We searched for the biaxial strain in the (0001) plane at which Si3Ge (P3m1) had a mean nearest-neighbour distance of 2.3732 Å, allowing a deviation of 0.0030 Å. All runs used PBE in VASP 6.6.1. We could only run calculations at -2.4, -1.2, 0, +1.2 and +2.4 %, so we limited the search to these settings.

We began with a run at 0 %, which gave 2.3900 Å.

We were too high at this stage. Since stretching a crystal usually moves its atoms apart, we moved to −1.2 %, on the side that should correct this. That run gave 2.3718 Å.

That was close enough, and the search ended here.

Interpolating between the runs, we estimated that exactly 2.3732 Å would be reached at about −1.11 %.